Which pressure brings the maximum zone-centre phonon frequency without LO shift of Ti3Al (P6_3/mmc) to 336.2 cm⁻¹? We accept results within 0.9 cm⁻¹. Each run is done with VASP at the PBEsol level. Only the settings 0, 1.5, 3 and 4.5 GPa are available for runs.

The search begins at 4.5 GPa, with a result of 342.2 cm⁻¹.
Run one sat at the edge of the available settings. The value it gave was too high. So the search can only move one way from here. Next up is 3 GPa, which gives 336.2 cm⁻¹.
That is within the tolerance of the target. The search ends here.